The question here is at which biaxial strain in the (0001) plane the minimum direct gap of GaSe (R3m) reaches 0.353 eV, within 0.050 eV, and we answer it with PBE+D3(BJ) calculations in VASP 6.6.1. The settings open to us are -2, -1, 0, +1 and +2 %, and no runs are possible in between.

A first run at 0 % comes out at 0.777 eV. That is above the target. To see which way the value moves, we also ran at +1 % and obtained 0.542 eV. A straight line through the last two runs reaches the target at about +1.8 %. The nearest available setting is +2 %, and it gives 0.324 eV. The result is within the tolerance, which completes the search after three runs.